For MoTeSe (single layer), the biaxial strain in its plane is varied until the film height equals 3.43 Å within 0.01 Å. All runs use PBE in GPAW. The available settings are limited to 0, +1.2, +2.4 and +4.8 %.

The first run is made at +4.8 %. Result: 3.37 Å.

An extreme setting was used first and produced a result below the target. Only one side of the range is left to search. +1.2 % gave 3.45 Å.

A straight line through the two latest results meets the target at about +2.1 %. The setting +2.4 % is taken as nearest and gives 3.42 Å.

At +2.4 %, 3.42 Å is obtained, which meets the target of 3.43 Å. This took three runs in all.